Searching crystals of two elements for a given transverse speed of sound

We look among 11 crystals of two elements for one whose transverse speed of sound is 2.016 km/s, to within 0.060 km/s. Each candidate is calculated separately with SevenNet-l3i5 in SevenNet.

For every candidate, the mean nearest-neighbour distance is available from earlier calculations. They are listed below.

| candidate | structure | mean nearest-neighbour distance (Å) |
|---|---|---|
| Ga2Ru | P4/mmm | 2.55 |
| TiZn3 | Cu3Au type | 2.78 |
| ScGa3 | Cu3Au type | 2.92 |
| Ag2Pd7 | P-31m | 2.79 |
| CrH2 | fluorite | 1.78 |
| CuRu3 | R-3m | 2.68 |
| Ta2Br | C2/m | 2.77 |
| W2Mo5 | C2/m | 2.73 |
| AlPt2 | P6_3/mmc | 2.59 |
| CuAu3 | Cu3Au type | 2.87 |
| Zr5Se4 | I4/m | 2.77 |

Among crystals of two elements, a larger mean nearest-neighbour distance has mostly gone with a lower transverse speed of sound in earlier results, so the search uses that.

1. The first run, for ScGa3, gives 1.791 km/s.
2. The value falls short. A smaller mean nearest-neighbour distance should help, so Ag2Pd7, at 2.79 Å. It gives 2.023 km/s.

That matches the target of 2.016 km/s, so this crystal is the one, found after two runs.